Using HSE06 in the unnamed plane-wave code, I searched for the strain along [001] under uniaxial stress that gives Hf2GeN4 (I-42d) a uniaxial stress of −2.955 GPa, within 0.600 GPa. I could only run the calculations at -2.4, -1.2, +1.2 and +2.4 %.

At −2.4 %, the first result is −6.975 GPa. So far the result is too low, and more stretching needs more tensile stress. I therefore tried +1.2 % next and got 3.032 GPa. From a straight line through the last two points, the target should lie at about −1.0 %. The closest setting I can use is −1.2 %, and it gives −3.334 GPa. This is within the tolerance, so I stopped after three runs.